This section seeks, among 9 films that contain niobium, a crystal whose surface energy equals 2.26 J/m² to within 0.06 J/m², with each candidate calculated in turn using SevenNet-l3i5 as implemented in SevenNet. Earlier calculations have already provided the mean nearest-neighbour distance for every candidate, and these values are collected below.

```
candidate          crystal structure   film  mean nearest-neighbour distance (Å)
TaNb4Mo5(110)                 P4/mmm  6.8 Å                               2.7484
Ti2NbWO8(001)                   Immm  3.4 Å                               1.9768
TiNbO4(010)                     Cmmm  6.8 Å                               1.9145
TiNbRu2(110)                 Heusler  4.4 Å                               2.5072
TaNbCN(11-20)                    R3m  7.8 Å                               2.1178
TiNbAl2Ru4(11-20)               R-3m  8.6 Å                               2.5686
Li2NbBiO6(11-20)                 R-3  5.2 Å                               1.9662
Hf2NbN3(001)                    Immm  4.7 Å                               2.1983
NbMoN2(11-20)                  P-6m2  8.8 Å                               2.0903
```

Among films that contain niobium, a larger mean nearest-neighbour distance has mostly gone together with a higher surface energy in earlier results, which provides a guide for the search.

For the first candidate, Hf2NbN3(001), the result is 2.63 J/m². With the value too high, the next choice is NbMoN2(11-20), which has a smaller mean nearest-neighbour distance of 2.0903 Å and gives 1.25 J/m². The last two results, joined by a straight line, point to a mean nearest-neighbour distance of about 2.1693 Å. The search therefore continues with TaNbCN(11-20), whose mean nearest-neighbour distance of 2.1178 Å is the closest among those left, and obtains 2.24 J/m². It follows that this is the crystal being looked for, found after three runs.